We determine, with PBEsol in VASP 6.6.1, the biaxial strain in the (001) plane at which Ba2TiSnO6 (P4/mmm) attains a volume per atom of 13.30 Å³ to within 0.01 Å³. Calculations are available only at -1.5, -1, -0.5 and 0 %.

The run at 0 % returns 13.40 Å³.

The current value is too high, and stretching a crystal usually gives it more volume. The search therefore moves to −0.5 %, with 13.31 Å³. The result lies within tolerance, so the search stops after two runs.